This memo sets out a search for the pressure giving SnPbSeS (P-6m2) a volume per atom of 32.9 Å³ within 0.3 Å³, using rev-vdW-DF2 calculations in Quantum ESPRESSO. Only the settings 0, 0.5, 1 and 2 GPa are available for calculation.

Starting at 0 GPa, the value obtained is 35.7 Å³. The result stands too high, and pressure lowers the volume per atom. On that basis 1 GPa is chosen next and gives 33.5 Å³. That was in the right direction but short of the target. Going further, to 2 GPa, gives 32.0 Å³. The bracketing settings 1 GPa and 2 GPa are neighbours, and neither brings the result within tolerance of the target, which is 32.9 Å³. Of the two, 1 GPa is closer, at 33.5 Å³. A linear fit between them meets the target at approximately 1.40 GPa.